**Minimum direct gap of YTaO4 (P2/c) as a function of biaxial strain in the (100) plane**

The runs below seek the biaxial strain in the (100) plane at which YTaO4 (P2/c) has a minimum direct gap of 4.338 eV, within 0.005 eV. All of them were carried out with PBEsol in VASP 6.6.1. Runs can be carried out at 0, +1, +2 and +3 % and at no other settings.

The search begins at 0 %, where the result is 4.379 eV.

The search began at one end of the settings, where the result turned out too high. Only one direction was left open after that, and the following run, at +2 %, gave 4.340 eV. That result lies close enough to the target of 4.338 eV, and no further runs were needed.